## Determination of the biaxial strain in the (100) plane at which B3PN2 (Imm2) reaches a specified minimum direct gap

At which biaxial strain in the (100) plane does the minimum direct gap of B3PN2 (Imm2) come to 1.33 eV, to within 0.02 eV? Calculations with r2SCANh in VASP are used to answer this. The crystal structures had been relaxed with PBEsol before these calculations were performed. Calculations are available only at the following settings: 0, +1.2, +2.4 and +3.6 %.

The first run, at 0 %, gives 1.44 eV. At the extreme setting used first, the value was too high. This leaves only the settings on one side to be tried. The run at +2.4 % gives 1.20 eV. A linear estimate based on the last two results places the target near +1.1 %. The closest setting that can be used is +1.2 %, and it yields 1.33 eV. This value meets the target of 1.33 eV within the tolerance, which concludes the search.